For CaSe (rock salt), the task is to tune the share of Ca replaced by Pb until the lattice parameter a is 6.10 Å, within 0.01 Å. Each setting is calculated with PET-OMAD-S in UPET. We can run the calculation at 0, 25, 50, 75 and 100 %, but not at settings between these values.

The first run, at 0 %, gives 5.87 Å. The first run already used the setting at the end of the range, and its value came out too low. Only settings on one side remain, so the next run used 50 %, which gave 6.00 Å. From a linear estimate through the last two points, the target lies near 88 %. We ran the closest available setting, 100 %, and obtained 6.10 Å. That result falls inside the tolerance, and the search ends after three runs.

For reference, all of these runs are collected in the following table in the order they were carried out.

| share replaced (%) | a (Å) |
|---|---|
| 0 | 5.87 |
| 50 | 6.00 |
| 100 | 6.10 |